We seek, among 17 crystals of space group R3, a crystal whose minimum direct gap is 2.200 eV to within 0.100 eV. Each candidate is calculated in turn using PBEsol in Quantum ESPRESSO 7.5.

For each candidate, the formation energy from earlier calculations is:

| candidate | formation energy (eV/atom) |
|---|---|
| Sc3Ga3WO12 | −2.628 |
| Li2TaNbS6 | −1.061 |
| Li2NbPO6 | −2.350 |
| LiTa2CuO6 | −2.420 |
| HfZn2GeO6 | −2.160 |
| NaTa2AgO6 | −2.371 |
| Y2ScGaO6 | −3.130 |
| LiNb2HO6 | −2.256 |
| Zr3Si3N8 | −1.245 |
| Mg2VBO6 | −2.554 |
| Ru4Si3Ge | −0.597 |
| Sc3BiO6 | −2.994 |
| Al8AsP7 | −0.425 |
| Li2TaVO6 | −2.550 |
| Li2MoSnO6 | −1.946 |
| Ge3Sn3N8 | 0.091 |
| VBe2BO6 | −2.385 |

In earlier results for crystals of space group R3, crystals with a higher formation energy mostly have a smaller minimum direct gap. This rule, which applies to crystals of space group R3, directs the search.

We begin with VBe2BO6 and obtain 3.059 eV. This result is too high. A crystal with a higher formation energy is tried next. That is Li2MoSnO6, with a formation energy of −1.946 eV/atom. It gives 2.218 eV. The condition is satisfied, and the search is complete after two runs.